Locating a crystal with a set maximum zone-centre phonon frequency without LO shift among crystals of space group P6_3/mmc

The maximum zone-centre phonon frequency without LO shift of 9 crystals of space group P6_3/mmc is calculated one candidate at a time, with PBEsol in the unnamed code, until one reaches 551.7 cm⁻¹ within 20.0 cm⁻¹. The table gives the bulk modulus of every candidate from earlier calculations.

| candidate | bulk modulus (GPa) |
|---|---|
| MnAl2Si | 148.96 |
| CaCuN | 108.56 |
| V4SiC3 | 258.29 |
| Hf2AlN | 164.00 |
| LaZnSi | 84.16 |
| Zr2RuC | 189.03 |
| ScCr2 | 160.64 |
| MoB2 | 316.07 |
| ZrInNi2 | 153.28 |

The choice is guided by earlier results for crystals of space group P6_3/mmc: a higher bulk modulus usually comes with a higher maximum zone-centre phonon frequency without LO shift. For ScCr2, the first candidate, the maximum zone-centre phonon frequency without LO shift is 308.1 cm⁻¹. The result lies below the target, so V4SiC3 is tried next, as its bulk modulus is higher (258.29 GPa). It gives 725.3 cm⁻¹. The value lies above the target, so Zr2RuC is chosen for its lower bulk modulus, 189.03 GPa. It yields 535.0 cm⁻¹. The result is within the tolerance. This crystal is the one sought, found after three runs.